**Band gap of TiO2 (anatase) as a function of compressive stress along x**

At which compressive stress along x does the band gap of TiO2 (anatase) reach 2.48 eV, within 0.01 eV? We answer this with calculations using r2SCAN in the unnamed plane-wave code. Only the following settings can be used in a run: -5, 0, 1 and 2 GPa.

We start at 0 GPa. The result is 2.53 eV. The value is above the target. With only one run we cannot tell which way to move, so we try 1 GPa. The result is 2.55 eV. Since the result moved the wrong way, we change direction and run at −5 GPa. The result is 2.47 eV. This lies within the tolerance around the target, and the search is complete after three runs. An interpolation between the runs places exactly 2.48 eV at about −4.17 GPa.

For reference, the runs described so far are given below in the order of calculation.

```
stress (GPa)  band gap (eV)
0                      2.53
1                      2.55
−5                     2.47
```